The aim here is to find the pressure for which SiGe2C (P3m1) has a mean nearest-neighbour distance of 2.054 Å, within 0.004 Å, using r2SCAN calculations in VASP 6.6.1. Runs are limited to 0, 4, 8, 12 and 16 GPa, and no intermediate settings are available.

Starting at 0 GPa, we obtain 2.131 Å.

Physically, pressure usually brings the atoms closer together. As the value so far is too high, the next run was made with 4 GPa, which yields 2.108 Å.

A linear estimate from the last two results places the target near 13.4 GPa. We therefore run at 12 GPa, the closest available setting, and obtain 2.071 Å.

A straight line through the last two runs reaches the target at about 15.7 GPa. The nearest available setting is 16 GPa, which gives 2.055 Å.

The deviation from the target is now within the tolerance. In all, four runs were made.